Finding the strain along [100] under uniaxial stress that gives NiWO4 (P2/c) the wanted band gap

This entry tracks the search for the strain along [100] under uniaxial stress that brings the band gap of NiWO4 (P2/c) to 3.534 eV, within 0.006 eV, using B3LYP calculations in the unnamed code. These calculations start from structures that were relaxed with r2SCAN beforehand. Runs exist for 0, +1, +2 and +3 % and for no other settings.

We start at 0 %, which gives 3.457 eV. At the end of the range, the first run gave a value that is too low. That leaves settings on one side only. Next is +2 %, which gives 3.538 eV. This lands within the tolerance around the target of 3.534 eV, so no further runs are needed. By interpolation between runs, the setting for exactly 3.534 eV is about +1.90 %.